### A search over the pressure for a target mean nearest-neighbour distance of Nb3CrMoN5 (P3m1)

Using VASP at the PBEsol level, I search for the pressure that brings the mean nearest-neighbour distance of Nb3CrMoN5 (P3m1) to 2.155 Å, with a tolerance of 0.001 Å. The settings available to me were 0, 3, 6 and 9 GPa, and I have no results in between.

A first calculation at 6 GPa results in 2.142 Å.

At this point my result was too low. It is known that pressure usually brings the atoms closer together, so the next setting I chose was 3 GPa, and it yielded 2.148 Å.

Drawing a straight line through the two most recent results, I place the target at about -0.5 GPa. The calculation at 0 GPa, the closest setting available, yields 2.154 Å.

The result agrees with 2.155 Å within the tolerance, which concluded the search. In total I made three runs.